Finding the thickness of a film with (311) faces that gives Mg2Si (antifluorite) a chosen mean nearest-neighbour distance

At what thickness of a film with (311) faces is the mean nearest-neighbour distance of Mg2Si (antifluorite) equal to 2.6090 Å, within 0.0060 Å? PBEsol calculations in the unnamed code give the answer. The available settings are 5.7, 11.4, 17.2 and 22.9 Å, and no others can be run.

The first run, at 5.7 Å, gives 2.5384 Å. Starting at the extreme setting left a value that is too low. Every remaining setting lies on one side. The next run uses 17.2 Å and gives 2.6580 Å. Since the target falls between 5.7 Å and 17.2 Å, a run at 11.4 Å follows. It gives 2.6050 Å. That result is close enough to 2.6090 Å. The search stops after three runs.